We searched 8 point defects in crystals that contain zinc for a crystal whose maximum gap near the Fermi level equals 1.136 eV to within 0.020 eV, calculating one candidate at a time with vdW-DF-cx in SIESTA 5.4.2. Values of the distance to the site's neighbours from earlier calculations are given for all candidates in the table that follows.

| candidate | crystal structure | defect | mean distance to neighbours (Å) |
|---|---|---|---|
| Zn2SeS | P3m1 | 16.7% Al | 2.40 |
| ZnCd3S4 | P-43m | Al-doped, cell of 32 atoms | 2.32 |
| Mg5ZnSe6 | Cmmm | 16.7% Br | 2.83 |
| MgZn3O4 | Pm | 8.33% Al | 1.82 |
| Zn4CdSe2S3 | R3m | As-doped, cell of 30 atoms | 2.40 |
| Zn3MoN4 | Pmn2_1 | C-doped, cell of 32 atoms | 2.02 |
| HgZnTe2 | I-42d | Sb-doped, cell of 32 atoms | 2.65 |
| Zn3AlInO6 | R3m | 4.17% Cl | 2.36 |

Among point defects in crystals that contain zinc, earlier results showed that the maximum gap near the Fermi level was mostly smaller where the distance to the site's neighbours was larger, and candidates were chosen accordingly.

The search began with Sb-doped HgZnTe2, which gave 0.363 eV. The result was too low, so a crystal with a smaller distance to the site's neighbours was chosen next: MgZn3O4 with 8.33% Al, with a distance to the site's neighbours of 1.82 Å. It gave 1.371 eV. Fitting a straight line to the last two points gave a distance to the site's neighbours of roughly 2.01 Å for the target. The candidate nearest to this, C-doped Zn3MoN4 (2.02 Å), gave 1.714 eV. Contrary to the expected trend, C-doped Zn3MoN4 gave a value further from the target, which showed that the distance to the site's neighbours was not the sole factor. The search was continued. As the last result was too high, the search moved to a larger distance to the site's neighbours and took Zn2SeS with 16.7% Al (2.40 Å), giving 1.139 eV. This matched the target of 1.136 eV within the tolerance, so this crystal was the one being looked for.